For In5Ni6Pd (Imm2), the density depends on biaxial strain in the (001) plane. The aim is a value of 8.245 g/cm³, within 0.010 g/cm³. The calculations are done with SevenNet-l3i5 in SevenNet 0.13.0. The settings at which a calculation may be performed are restricted to -1, 0, +1 and +2 %.

The search begins at 0 %. There the value is 8.382 g/cm³. So far the result was too high. It is known that stretching a crystal usually lowers its density. That pointed to +1 % as the next setting. The run gave 8.312 g/cm³.

Draw a straight line through the last two results. It meets the target near +2.0 %. The closest setting is +2 %, which gives 8.240 g/cm³. This result is within the tolerance. In total the search used three runs.